Task: among 9 films that contain silicon, find one with an ionisation energy of 5.29 eV, within 0.10 eV. I compute one candidate at a time, using revTPSS in VASP 6.6.1. All structures had been relaxed with r2SCAN first. I start from the band gaps calculated earlier for each candidate.

```
candidate      crystal structure    film  band gap (eV)
SiO2(100)                 rutile   4.2 Å            5.0
SiGeO4(001)              P-42_1m   5.6 Å            3.2
Li2SiO3(110)              Cmc2_1  14.0 Å            4.6
MgSiO3(0001)                 R-3   9.1 Å            4.1
Si3As3N(0001)             P6_3/m   9.6 Å            1.2
Y2Si2O7(010)              P2_1/c  16.2 Å            4.5
AlSiP3(001)                 Pnma   9.1 Å            0.4
LiSi2N3(110)              Cmc2_1   4.6 Å            3.4
HfSiO4(100)              P-42_1m   4.5 Å            5.2
```

Earlier results for films that contain silicon show that those with a larger band gap mostly have a higher ionisation energy. I use this to choose candidates.

The first calculation, for Y2Si2O7(010), gives 6.41 eV.

That is above the target. Next is SiGeO4(001), with a smaller band gap of 3.2 eV. Result: 8.03 eV.

Against expectation, SiGeO4(001) ends up further from the target. Other things besides the band gap matter. I carry on. To bring the value down, AlSiP3(001) is chosen for its smaller band gap (0.4 eV). Result: 5.22 eV.

So this is the one, and I stop here.